## Selecting from crystals of space group R-3m by c-axis lattice thermal conductivity at 300 K

The search covers 10 crystals of space group R-3m, with a c-axis lattice thermal conductivity at 300 K of 10 W/(m K), within 1 W/(m K), as the aim. One candidate at a time is calculated with PET-OMAD-S in UPET. The candidates and their known mean atomic mass are these:

| candidate | mean atomic mass (u) |
|---|---|
| Ba2PCl | 85.3 |
| RbScO2 | 40.6 |
| Ca2AsI | 70.5 |
| KBiTe2 | 125.8 |
| Mg3ZnSi2O8 | 23.0 |
| RbLaSe2 | 95.6 |
| SrCN2 | 31.9 |
| Al4C3 | 20.6 |
| Mg3ZnS4 | 33.3 |
| ScAlN2 | 25.0 |

In crystals of space group R-3m, as earlier results show, the c-axis lattice thermal conductivity at 300 K mostly falls as the mean atomic mass rises, being lower where the mean atomic mass is higher, and the choice follows this.

1. The first candidate is Mg3ZnSi2O8, with a c-axis lattice thermal conductivity at 300 K of 15 W/(m K).
2. Since the result lies above the target, the next candidate should have a higher mean atomic mass. The choice is RbScO2 (40.6 u), giving 6 W/(m K).
3. A linear estimate from the last two results places the target near a mean atomic mass of 32.8 u. The closest remaining candidate is Mg3ZnS4 (33.3 u), which gives 2 W/(m K).
4. For Mg3ZnS4, the result departs from the target despite the rule of thumb. The mean atomic mass is evidently not the only factor, and the search proceeds. Since the result is too low, ScAlN2 is taken next, with its lower mean atomic mass of 25.0 u. It gives 23 W/(m K).
5. A straight line through the two latest results suggests a mean atomic mass near 30.1 u. The remaining crystal closest to it is SrCN2 (31.9 u), with a result of 9 W/(m K).

With this value inside the tolerance, the search is complete after five runs.